To determine which of 16 crystals that contain cobalt has a density of 10.3 g/cm³ (tolerance 0.2 g/cm³), successive PBE calculations were performed in Quantum ESPRESSO 7.5, one candidate at a time.

For each candidate the mean atomic mass is already available, and the values are listed below.

| candidate | mean atomic mass (u) |
|---|---|
| CoNi3Si4 (R3) | 43 |
| TiCoGe (P-62m) | 60 |
| Co3S4 (Fd-3m) | 44 |
| ZnCo3C (Pm-3m) | 51 |
| Co2SbAsS2 (P2_1) | 63 |
| Co4GeP (P-6m2) | 57 |
| TaNb2Co8Mo (P-4m2) | 78 |
| Co2Ni6Pd3Pt (Pmm2) | 82 |
| Ti4Al7Co (Imm2) | 37 |
| Co3Ni2Ru (P-3m1) | 66 |
| CoNiSi2 (P4/mmm) | 43 |
| Fe2Co6Ni6PdPt (I4mm) | 70 |
| Zr2MnCoSe2 (R3m) | 76 |
| Al2Co2Ag (I4/mmm) | 56 |
| FeCo2Ni (P4/mmm) | 58 |
| CoSe2 (Pa-3) | 72 |

The selection relied on a trend seen in earlier results for crystals that contain cobalt, in which a higher mean atomic mass usually accompanies a higher density.

The first candidate, ZnCo3C, gave a density of 8.2 g/cm³. To raise the value, a candidate with a higher mean atomic mass was selected. Co2SbAsS2, with 63 u, gave 6.7 g/cm³. Against expectation, Co2SbAsS2 took the value further from the target. The mean atomic mass therefore does not determine the outcome on its own, and the search proceeded. With the result below the target, the search moved to Co2Ni6Pd3Pt, whose mean atomic mass is higher at 82 u, and obtained 10.9 g/cm³. Fitting a straight line to the last two results suggests a mean atomic mass of roughly 79 u. TaNb2Co8Mo, at 78 u, is the closest of the candidates left and gave 10.3 g/cm³. This crystal thus satisfies the target of 10.3 g/cm³ and concludes the search.